The question addressed here is which pressure gives AlGa3P4 (R3m) a lattice parameter c of 75.85 Å, with a tolerance of 0.09 Å. The answer is obtained from PET-OMat-S calculations in UPET. Runs can be carried out at 0, 1.5, 3, 4.5 and 6 GPa only.

The first run, at 0 GPa, gives 76.30 Å.
With the value too high, the relation that pressure usually shortens the lattice parameters determines the side on which to continue. The run at 1.5 GPa returns 75.82 Å.
This result is within the tolerance, and the search ends after two runs.
Interpolation between the calculated points places the exact value of 75.85 Å at approximately 1.41 GPa.